Matching a target minimum direct gap within crystals that contain hydrogen

One at a time, candidates from 10 crystals that contain hydrogen are calculated with vdW-DF-C09 in SIESTA 5.4.2, until one shows a minimum direct gap of 0.8 eV within 0.1 eV. For each candidate, the mean atomic mass is already known:

```json
[
  {"candidate": "PbH2 (Pnma)", "mean atomic mass (u)": 69.74},
  {"candidate": "YH2F (P4/mmm)", "mean atomic mass (u)": 27.48},
  {"candidate": "SrGaGeH (P3m1)", "mean atomic mass (u)": 57.75},
  {"candidate": "CsH (CsCl type)", "mean atomic mass (u)": 66.96},
  {"candidate": "CaH2 (Pnma)", "mean atomic mass (u)": 14.03},
  {"candidate": "GaHO2 (R-3m)", "mean atomic mass (u)": 25.68},
  {"candidate": "KH (rock salt)", "mean atomic mass (u)": 20.05},
  {"candidate": "SrPbH4 (P4/nmm)", "mean atomic mass (u)": 49.81},
  {"candidate": "AlH3 (R-3c)", "mean atomic mass (u)": 7.50},
  {"candidate": "LiH2N (I-4)", "mean atomic mass (u)": 5.74}
]
```

Earlier results for crystals that contain hydrogen show that those with a higher mean atomic mass mostly have a smaller minimum direct gap. This guides the choice of the next candidate. For the first candidate, KH, the result is 3.4 eV. Too high, so CsH is tried next, with a higher mean atomic mass of 66.96 u. Its result is 2.7 eV. That is too high, so a crystal with a higher mean atomic mass comes next: PbH2, whose mean atomic mass is 69.74 u. It gives 0.8 eV. That matches the target of 0.8 eV, and the search stops with this crystal.